The aim is to find, among 9 crystals of space group P3m1, a crystal whose band gap is 1.287 eV to within 0.050 eV. Each candidate is calculated in turn with PBE+SOC using VASP.

The candidates and their mean nearest-neighbour distances, as obtained in earlier calculations, are as follows:

```json
[
  {"candidate": "AlGa2N3", "mean nearest-neighbour distance (Å)": 1.933},
  {"candidate": "GaBPN", "mean nearest-neighbour distance (Å)": 1.786},
  {"candidate": "InBPN", "mean nearest-neighbour distance (Å)": 1.828},
  {"candidate": "WMoSiC", "mean nearest-neighbour distance (Å)": 2.294},
  {"candidate": "Ga2InN3", "mean nearest-neighbour distance (Å)": 1.991},
  {"candidate": "SiGe4Sn3", "mean nearest-neighbour distance (Å)": 2.578},
  {"candidate": "WMoSiGe", "mean nearest-neighbour distance (Å)": 2.528},
  {"candidate": "AlBPN", "mean nearest-neighbour distance (Å)": 1.777},
  {"candidate": "MgCdTeS", "mean nearest-neighbour distance (Å)": 2.577}
]
```

Since earlier results for crystals of space group P3m1 show that a larger mean nearest-neighbour distance mostly comes with a smaller band gap, that relation is used to decide which candidate to try.

Starting with GaBPN, the calculation gives 0.411 eV. The result is too low, so a crystal whose mean nearest-neighbour distance is smaller comes next. That is AlBPN (1.777 Å), which gives 1.286 eV. This crystal fits the requirement, so no further candidates need to be checked.